Selection of a crystal with a given formation energy from crystals of space group Cm

This page records a search among 11 crystals of space group Cm for a formation energy of −0.281 eV/atom, within 0.060 eV/atom. Each candidate is calculated in turn with SevenNet-l3i5+D3(BJ) in SevenNet.

For reference, volume per atom is listed below for all candidates, taken from calculations made earlier.

<table>
<tr><th>candidate</th><th>volume per atom (Å³)</th></tr>
<tr><td>Bi2Sb2Te3Se3</td><td>30.3</td></tr>
<tr><td>Sn4Se5S3</td><td>24.9</td></tr>
<tr><td>Mg3Cd3Se2S4</td><td>19.6</td></tr>
<tr><td>Ga4SbAs4P</td><td>23.7</td></tr>
<tr><td>Al2GaInSbAs3</td><td>25.9</td></tr>
<tr><td>Al2GaInN4</td><td>11.9</td></tr>
<tr><td>Y2HfTiO7</td><td>15.6</td></tr>
<tr><td>KPH2SO3</td><td>14.2</td></tr>
<tr><td>AlGa2InSb4</td><td>29.9</td></tr>
<tr><td>Al5Ga3Sb4As4</td><td>26.2</td></tr>
<tr><td>Sc3AlIn2N6</td><td>11.4</td></tr>
</table>

For crystals of space group Cm, earlier results indicate that the formation energy is mostly higher when the volume per atom is larger. This trend was applied when selecting candidates. A first calculation for Y2HfTiO7 yields −3.442 eV/atom. The value lies below the target, and a candidate with a larger volume per atom is taken: Bi2Sb2Te3Se3 (30.3 Å³), which gives −0.255 eV/atom. This crystal is therefore the one that was sought, and the search ends after two runs.